For C (diamond), the question was which strain along [001] under uniaxial stress would bring the band gap to 3.873 eV, within 0.030 eV. Runs with PBE in VASP 6.6.1 were made to settle it. Calculations were limited to the settings 0, +1.5, +3 and +4.5 %.

Starting at 0 %, we found 4.119 eV. With the first run at the end of the available range and its result too high, every remaining candidate lay on one side. We took +1.5 % next and obtained 3.884 eV. The result was close enough to 3.873 eV, within the tolerance, and the search stopped here.